We look for the biaxial strain in the (001) plane that brings the volume per atom of Si2GeSn (P-4m2) to 23.856 Å³, with a tolerance of 0.020 Å³. The calculations use PBEsol as implemented in Quantum ESPRESSO. The choice is restricted to the settings -1.5, -1, -0.5 and 0 %, since runs are possible at these values only.

At -1 %, the starting point, the result is 23.713 Å³. So far the value is too low. Since stretching a crystal usually gives it more volume, the next run moves to the side that this points to, with -0.5 %, and gives 23.856 Å³. Since this lies within the tolerance, no further runs are needed.